**Locating a specified transverse speed of sound among crystals that contain aluminium**

Objective: identify which of 9 crystals that contain aluminium has a transverse speed of sound of 3.995 km/s, within 0.040 km/s. The transverse speed of sound is calculated with SevenNet-0 in SevenNet, one candidate at a time.

For each candidate, mean nearest-neighbour distance is already available from earlier calculations:

```
candidate,structure,mean nearest-neighbour distance (Å)
AlInO3,R-3c,1.97
Al8Co3,C2/m,2.55
LaLu2AlO6,R3,2.06
Al2Ga4As3P3,Cm,2.41
Al2Ga3InN6,P3m1,1.95
Al3AsP2,P3m1,2.39
Zr10Al3P3,P-62m,2.75
Y3Al2InN6,P3m1,2.08
AlInO3,R-3,1.95
```

For crystals that contain aluminium, earlier results show that those with a larger mean nearest-neighbour distance mostly have a lower transverse speed of sound. The next candidate is chosen on this basis.

Al3AsP2 is calculated first. Its transverse speed of sound is 3.546 km/s.

Since the value falls short of the target, LaLu2AlO6 is chosen next for its smaller mean nearest-neighbour distance of 2.06 Å. Result: 2.806 km/s.

The rule of thumb fails for LaLu2AlO6, whose result moved away from the target. The mean nearest-neighbour distance is not the sole influence. Further candidates follow. To raise the value, a crystal with a smaller mean nearest-neighbour distance is taken: Al2Ga3InN6, at 1.95 Å. Its result is 3.980 km/s.

This crystal meets the target of 3.995 km/s within tolerance. The search ends after three runs.